We looked for the share of Te replaced by S at which CuPtTe2 (P4/mmm) has a density of 9.86 g/cm³, to within 0.07 g/cm³, using r2SCAN in the unnamed plane-wave code. The possible settings were 0, 25, 50, 75 and 100 %, and runs were restricted to these.

The search began at 50 %. The result was 9.51 g/cm³. Too low. With only one point the direction was unclear, so we ran a second calculation at 100 %, which gave 8.80 g/cm³.

A straight line through the last two runs reached the target at about 25 %. The nearest available setting was 25 %, which gave 9.87 g/cm³. With that, the target was met and the search was closed.